Among 8 crystals that contain palladium, a crystal with a mean nearest-neighbour distance of 2.84 Å, within 0.01 Å, is sought. The candidates are calculated individually with MEAM in LAMMPS. The candidates and their mean atomic mass, which is already known, are given below.

| candidate | structure | mean atomic mass (u) |
|---|---|---|
| FePd3 | Pmmm | 93.8 |
| CoPd3 | Cu3Au type | 94.5 |
| Co2Pd | CdI2 type | 74.8 |
| Co7Pd3 | P3m1 | 73.2 |
| FePd | CsCl type | 81.1 |
| Co2Pd | I4/mmm | 74.8 |
| TiPd | R-3m | 77.1 |
| Y3Pd4 | R-3 | 98.9 |

Earlier results for crystals that contain palladium show that those with a higher mean atomic mass mostly also have a larger mean nearest-neighbour distance. This relation guides the choice of the next candidate.

Calculation begins with CoPd3, which gives 2.68 Å. The value lies below the target. Moving to a higher mean atomic mass, the next choice is Y3Pd4 (mean atomic mass: 98.9 u), with the result 2.84 Å. Since the value is sufficiently close to the target of 2.84 Å, this is the crystal that was being looked for. The search required two runs.